The aim is to find, among 10 crystals that contain antimony, one with an effective electron mass of 0.04 mₑ (tolerance 0.01 mₑ). Each candidate is calculated in turn with PBE+D4 in CP2K. Each candidate's minimum direct gap, from earlier calculations:

| candidate | minimum direct gap (eV) |
|---|---|
| AlGa2Sb2P (I-4m2) | 0.6 |
| AlGa2SbAs2 (Imm2) | 0.4 |
| Al2InSb2As (P3m1) | 0.3 |
| Sr2AlSbO6 (Fm-3m) | 1.4 |
| Al2SbAs (P3m1) | 0.3 |
| Al6Sb3AsP2 (Pmm2) | 0.9 |
| Al4SbAs2P (Pmm2) | 0.8 |
| Ca3SbN (Pm-3m) | 0.3 |
| Al3SbAs2 (Cm) | 0.8 |
| GaB2SbN2 (Cm) | 0.5 |

Earlier results for crystals that contain antimony show that those with a larger minimum direct gap mostly have a larger effective electron mass, which guides the choice.

The search begins with Al6Sb3AsP2, at 0.27 mₑ.

Above the target, hence Al2InSb2As next, whose minimum direct gap of 0.3 eV is smaller. Result: 0.04 mₑ.

That matches 0.04 mₑ within tolerance, and this crystal is the one looked for, found after two runs.